The aim is to find the pressure that brings the minimum direct gap of H10C14SNO (P2_1/c) to 2.73 eV, within 0.01 eV. This is done by a sequence of calculations with DD-r2SCANH in the unnamed code. The structures used here had previously been relaxed with r2SCAN+D3(BJ). The settings open to calculation are restricted to 0, 0.5, 1, 1.5 and 2 GPa.

The starting point is 0 GPa, for which 2.78 eV is found. A value that is too high was obtained in the first run, which used the end point of the range of settings. The remaining settings all lie on one side of it, and 1 GPa is taken next. It gives 2.67 eV.

If the last two runs are joined by a straight line, the target is reached at about 0.45 GPa. The nearest setting that can be used is 0.5 GPa, where the value is 2.73 eV. The tolerance is thereby met, and no further runs are needed.